This section determines the strain along [001] under uniaxial stress for which W2Si3Ge (I4_1md) attains a volume per atom of 13.924 Å³, to within 0.010 Å³, using r2SCAN calculations in VASP 6.6.1. For this question, the available settings are -1, 0, +1 and +2 %. Runs at any setting in between cannot be made.

As a starting point, a run at 0 % yields 13.836 Å³.
So far the value is too low. Since stretching a crystal usually gives it more volume, the next setting should lie on the side that corrects this, and +1 % was chosen. It gave 13.926 Å³.
This is close enough to the target to end the search, which took two runs in total.
An interpolation between the calculated points suggests that the value of 13.924 Å³ itself corresponds to about +0.98 %.